## Finding a target Debye temperature within crystals of three elements

Using vdW-DF-C09 in SIESTA, I calculate the Debye temperature of 11 crystals of three elements one at a time until one gives 226 K within 20 K. The table gives the known mean atomic mass of each candidate.

```
candidate         structure  mean atomic mass (u)
Cs2HgSe             Heusler                   136
NiRuBi2               P-3m1                   144
LiZnN          half-Heusler                    29
MgGeN2                 R-3m                    31
LiMg2Ga             Heusler                    31
Ti3NbN4               Pm-3m                    37
BaTaO3     cubic perovskite                    73
Sr3SiO                Pm-3m                    61
LiMg2Ag             Heusler                    41
LuGaO3     cubic perovskite                    59
Zn2TeSe                P3m1                    84
```

Among crystals of three elements, those with a higher mean atomic mass have mostly shown a lower Debye temperature in earlier results. I relied on this when selecting candidates.

1. My first calculation is for Ti3NbN4 and gives 876 K.
2. That is too high, so I take a crystal with a higher mean atomic mass next: NiRuBi2, with 144 u. It gives 233 K.

This crystal meets the target of 226 K, which ends the search.